Among 13 crystals of three elements, one with a mean nearest-neighbour distance of 2.8283 Å within 0.0300 Å is sought. Candidates are calculated one after another using r2SCAN in VASP 6.6.1. The table below lists the candidates together with their known mean atomic mass.

| candidate | structure | mean atomic mass (u) |
|---|---|---|
| TaWSi2 | Pmc2_1 | 105 |
| NbMo5N6 | C2/m | 55 |
| CoNiSn8 | C222 | 107 |
| TiSnO3 | I4/m | 43 |
| HfSnO4 | P2_1/c | 60 |
| HfPdGe2 | P4/mmm | 108 |
| CdCo3N | Pm-3m | 61 |
| AlGa4P5 | R3m | 46 |
| TaVC2 | P-6 | 64 |
| TaNbS5 | Pmm2 | 62 |
| YCuAs2 | P4/nmm | 76 |
| TaNb3O10 | Pm | 44 |
| ZnSnO2 | Imma | 54 |

The choice of candidates rests on a trend seen in earlier results for crystals of three elements, where a higher mean atomic mass mostly comes with a larger mean nearest-neighbour distance. The first candidate is AlGa4P5, with a mean nearest-neighbour distance of 2.3602 Å. A result below the target calls for a crystal with a higher mean atomic mass. The next candidate, YCuAs2 (76 u), gives 2.6698 Å. The value lies below the target. The search therefore moves to TaWSi2, with a higher mean atomic mass of 105 u, and obtains 2.5078 Å. Against the expected trend, TaWSi2 gives a result further from the target. The mean atomic mass is evidently not the only factor, and the search goes on. A result below the target calls for a crystal with a higher mean atomic mass. The next candidate, HfPdGe2 (108 u), gives 2.8160 Å. This crystal thus meets the target of 2.8283 Å within the tolerance and ends the search after four runs.